This search looks for the pressure at which the lattice parameter c of CdCu2SiSe2S2 (Fmm2) equals 10.4804 Å within 0.0050 Å. Each run is a PBEsol calculation in the unnamed code. Runs are possible at 0, 0.5, 1 and 2 GPa, and at no settings outside this list.

The first run, at 0 GPa, gives 10.5354 Å.

The value so far is too high. Since pressure usually shortens the lattice parameters, I moved to 1 GPa, which gave 10.4803 Å.

With that, the target is met and no further runs are needed.